**Determination of the biaxial strain in the (0001) plane at which NaNbO3 (R-3) attains a prescribed minimum direct gap**

For NaNbO3 (R-3), the biaxial strain in the (0001) plane is sought at which the minimum direct gap amounts to 6.53 eV, with a tolerance of 0.01 eV. Calculations with PBE0 in the unnamed plane-wave code serve to find it. The crystal structures had been relaxed beforehand with r2SCAN. The settings open to calculation are restricted to -2, -1, 0, +1 and +2 %.

A first calculation is made at 0 %, giving 6.44 eV. The result lies below the target, and one run does not indicate the direction of change. A second run is therefore made at +1 %, giving 6.36 eV. From a straight line through the two most recent results, the target is expected at about -1.1 %. At -1 %, the closest setting available, 6.49 eV is obtained. A linear estimate from the last two runs places the target at about -1.6 %. The run is therefore made at -2 %, the nearest available setting, and yields 6.53 eV. With this result the target of 6.53 eV is reached within the tolerance, and the search is ended.